The aim is to find, among 14 crystals of space group I4/m, a crystal whose density is 16.09 g/cm³ within 0.40 g/cm³. Each candidate is calculated in turn with PET-OMat-S in UPET.

Each candidate comes with a known mean atomic mass:

```
candidate  mean atomic mass (u)
Ba2CaReS6                 69.33
ZrTiPb2O6                 64.95
Ti4NbN5                   35.44
Ca2MgMoO6                 29.64
MnAu4                    168.56
Li4GaH4                   11.28
Al4Co                     33.37
SnO2                      50.24
Y4ScAs5                   77.52
Sr2ZrHfO6                 54.09
Cu4Mo                     70.03
SrCa4                     49.59
Ta4NbC4                   96.08
Ni4W                      83.72
```

The choice rests on earlier results for crystals of space group I4/m, in which a higher mean atomic mass mostly comes with a higher density. SrCa4 comes first. Its density is 1.85 g/cm³. Too low, so the search moves to a higher mean atomic mass. MnAu4, at 168.56 u, gives 16.19 g/cm³. This crystal is the one that was looked for, so the search ends here.